The question is which biaxial strain in the (0001) plane gives Mo2TeSe3 (P3m1) an in-plane stress of 2.227 GPa, allowing 0.300 GPa. It is settled by PBE+D3(BJ) calculations in the unnamed code. The data cover the settings -1.5, -0.75, +0.75 and +1.5 % and no others.

The search begins at +1.5 %, with a result of 2.892 GPa.

The value so far is too high. Since more stretching needs more tensile stress, the next setting is -0.75 %, on the side this points to. It gives -1.576 GPa.

The target now lies between the results at -0.75 % and +1.5 %, so the next run is at +0.75 %, between them. It gives 1.487 GPa.

No setting meets the target. Neighbouring settings +0.75 % and +1.5 % give results on either side of 2.227 GPa, both outside the tolerance. Of the two, +1.5 % comes closest with 2.892 GPa, and a linear interpolation places the target at about +1.15 %.